The question is at which biaxial strain in the plane normal to [001] the shortest interatomic distance of ZnGeP2 (chalcopyrite) reaches 2.374 Å, within 0.001 Å. Calculations with PBE in the unnamed plane-wave code answer it. The only settings that can be computed are 0, +1.5, +2.25 and +3 %.

A first calculation at 0 % yields 2.360 Å. The last value was too low. It is known that stretching a crystal usually moves its atoms apart. We therefore try +2.25 %. With this setting the result is 2.374 Å. The result falls inside the tolerance. The search is complete.